On the choice of pressure for a given volume per atom of GaN (wurtzite)

The aim is to find the pressure at which the volume per atom of GaN (wurtzite) reaches 10.92 Å³, within 0.03 Å³. This is determined by a series of Tersoff calculations in LAMMPS 22 Jul 2025. Within this study, a crystal can be evaluated at 0, 3, 6, 9 and 12 GPa only.

The initial setting is 0 GPa. This gives 11.38 Å³. The result up to this point is too high. Given that pressure lowers the volume per atom, the setting 6 GPa is examined next. It gives 11.07 Å³. Drawing a straight line through the two most recent points, one expects the target at roughly 8.9 GPa. The run at 9 GPa, the nearest available setting, gives 10.94 Å³. This value satisfies the tolerance, and the search therefore ends.